The biaxial strain in the (010) plane at which the in-plane stress of Ta2GeTe (Imm2) reaches 6.128 GPa, within 0.700 GPa, was determined by calculations with PBEsol in GPAW. Runs can only be carried out at the following settings: -3, -1.5, +1.5 and +3 %.

At −1.5 %, the first run gave −3.489 GPa. It is known that more stretching needs more tensile stress. With the current value too low, the search was therefore moved to +3 %, where 6.332 GPa was found.

This lies within the tolerance, and the search was stopped after two runs. Exactly 6.128 GPa would be obtained at about +2.91 %, as estimated by interpolation between the runs.